Goal: among 12 crystals of space group R3m, find one with a maximum zone-centre phonon frequency without LO shift of 281 cm⁻¹ (tolerance 20 cm⁻¹). Each candidate is calculated separately in GPAW at the PBE level. The table below gives the bulk modulus of the candidates as found in earlier calculations.

```json
[
  {"candidate": "GeTe", "bulk modulus (GPa)": 32.95},
  {"candidate": "ScInN2", "bulk modulus (GPa)": 132.52},
  {"candidate": "ScTaPd2Sn2", "bulk modulus (GPa)": 119.06},
  {"candidate": "Al2AsP", "bulk modulus (GPa)": 74.61},
  {"candidate": "Y2Pt2SbAs", "bulk modulus (GPa)": 99.61},
  {"candidate": "Li2AlGaGe2", "bulk modulus (GPa)": 53.47},
  {"candidate": "NaScTeS", "bulk modulus (GPa)": 41.49},
  {"candidate": "GaBSbAs", "bulk modulus (GPa)": 75.27},
  {"candidate": "HgZnTe2", "bulk modulus (GPa)": 38.44},
  {"candidate": "BeSnAs2", "bulk modulus (GPa)": 58.82},
  {"candidate": "Zr2Rh2BiSb", "bulk modulus (GPa)": 129.39},
  {"candidate": "GeSnTeSe", "bulk modulus (GPa)": 32.81}
]
```

Guide for the choice: in earlier results for crystals of space group R3m, bulk modulus and maximum zone-centre phonon frequency without LO shift mostly rise together.

The first calculation, for GaBSbAs, gives 591 cm⁻¹. The result is above target. Next comes GeTe, whose bulk modulus is lower at 32.95 GPa, and it gives 137 cm⁻¹. The last two results, joined by a straight line, point to a bulk modulus of about 46.37 GPa. Taking NaScTeS, at 41.49 GPa, gives 286 cm⁻¹. This crystal fits the target, and the search ends after three runs.